The search described below seeks the strain along [11-20] under uniaxial stress at which GaN (wurtzite) has a density of 6.076 g/cm³, within 0.006 g/cm³, with every run done with r2SCAN in the unnamed plane-wave code. Runs are available at -1.2, 0, +1.2 and +2.4 % and at no other settings, which means the setting in question can only be one of these.

A first calculation at -1.2 % yields 6.153 g/cm³. It is known that stretching a crystal usually lowers its density. With the current value too high, this pointed the search toward +1.2 %, and the run there gave 6.077 g/cm³. Since the value is within the tolerance, the search ends at this run, having used two runs in total.